Dependence of the density of Al3InN4 (Pm-3m) on the strain along [110] under uniaxial stress

For Al3InN4 (Pm-3m), the strain along [110] under uniaxial stress is varied until the calculated density equals 5.597 g/cm³ within 0.007 g/cm³. All runs use LDA in VASP. Calculations are available only at the settings -3, -2, -1 and 0 %.

At 0 %, the first calculation yields 5.548 g/cm³. At this stage the value was too low. It is known that stretching a crystal usually lowers its density. The search therefore turned to -2 %, and the result was 5.615 g/cm³. A linear estimate from the last two results places the target near -1.5 %. The closest setting that can be used is -1 %, and it yields 5.582 g/cm³. Between the neighbouring settings -2 % and -1 %, the result passes the target of 5.597 g/cm³, but neither setting gives a value within the tolerance. The closest result, 5.582 g/cm³, belongs to -1 %. A linear estimate between the two puts the target at about -1.5 %.